Which of 11 crystals that contain indium comes to a shear modulus of 29.04 GPa, within 2.00 GPa, was determined through successive PET-OMAD-S calculations in UPET, one candidate per run.

The candidates and their formation energy, as known from earlier calculations, are set out below.

<table>
<tr><th>candidate</th><th>structure</th><th>formation energy (eV/atom)</th></tr>
<tr><td>GaInSb2</td><td>R-3m</td><td>0.02</td></tr>
<tr><td>Ga2In2SbAs3</td><td>Cm</td><td>−0.18</td></tr>
<tr><td>MgAl3InCdS8</td><td>R3m</td><td>−1.02</td></tr>
<tr><td>ScInN2</td><td>P-4m2</td><td>−0.86</td></tr>
<tr><td>AlGaIn4N6</td><td>P3m1</td><td>−0.28</td></tr>
<tr><td>Ga3InAs2P2</td><td>Pm</td><td>−0.29</td></tr>
<tr><td>YSc2In2N5</td><td>Amm2</td><td>−1.08</td></tr>
<tr><td>LiInTe2</td><td>I-42d</td><td>−0.58</td></tr>
<tr><td>Ga3InAsP3</td><td>P3m1</td><td>−0.30</td></tr>
<tr><td>In2SbP3</td><td>P-6m2</td><td>0.11</td></tr>
<tr><td>In3AsP2</td><td>Imm2</td><td>−0.20</td></tr>
</table>

For crystals that contain indium, earlier calculations indicate that the shear modulus is mostly lower where the formation energy is higher. The search made use of this.

A calculation for Ga3InAs2P2, the first candidate, yields 36.18 GPa. Too high a value calls for a higher formation energy, so Ga2In2SbAs3, with −0.18 eV/atom, follows and gives 26.07 GPa. A straight line through the last two results puts the target at a formation energy of about −0.21 eV/atom. Of the remaining candidates, In3AsP2 comes closest with −0.20 eV/atom, and it gives 29.39 GPa. This crystal is therefore the one that was sought, and the search ended there.